The shear strain between [110] and [001] at which CeO2 (fluorite) reaches a given minimum optical phonon frequency

Search for the shear strain between [110] and [001] that brings the minimum optical phonon frequency of CeO2 (fluorite) to 247.33 cm⁻¹, within 0.50 cm⁻¹. The values are calculated with PBE in VASP 6.6.1. The calculations can be done at 0, +1.5, +3 and +4.5 % and at no other setting.

The first run is at 0 %. It gives 256.44 cm⁻¹. The first run used a setting at one end of the range. Its result was too high. Only settings on one side remain. The next run uses +3 % and gives 249.75 cm⁻¹.

By a linear estimate the target lies near +4.1 %. The nearest setting available is +4.5 %. Result: 247.09 cm⁻¹. The target was 247.33 cm⁻¹. This result is within the tolerance, so the search ends.